Candidates among crystals of space group Imm2 for a wanted Debye temperature

Here is how I searched 11 crystals of space group Imm2 for a Debye temperature of 353 K, within 10 K. The runs used PET-OMat-S in UPET 0.3.1, one candidate at a time. These are the mean nearest-neighbour distances from earlier calculations, one per candidate.

```
candidate	mean nearest-neighbour distance (Å)
TaNbCrC3	2.16
TaNbWC3	2.20
TaNbAs2	2.63
Al2GaP2N	2.18
NbNiPt	2.71
TaNbP2	2.54
Al3AsP2	2.40
GaIn2Sb2P	2.60
TaNbBi2	2.88
Ni2PdPt2	2.56
TaNbSb2	2.81
```

Earlier results for crystals of space group Imm2 show that those with a larger mean nearest-neighbour distance mostly have a lower Debye temperature. I used that to pick the next candidate. The first run was for Al2GaP2N. It gave a Debye temperature of 541 K. The result was above the target. So I went to a larger mean nearest-neighbour distance and chose TaNbP2 (2.54 Å). That gave 470 K. The value was too high, so the next candidate needed a larger mean nearest-neighbour distance. TaNbSb2 has 2.81 Å. Its result was 294 K. The last two results, on a straight line, call for a mean nearest-neighbour distance near 2.72 Å. Among the remaining crystals, NbNiPt is closest with 2.71 Å. Its result was 347 K. This one fits, so I stopped here.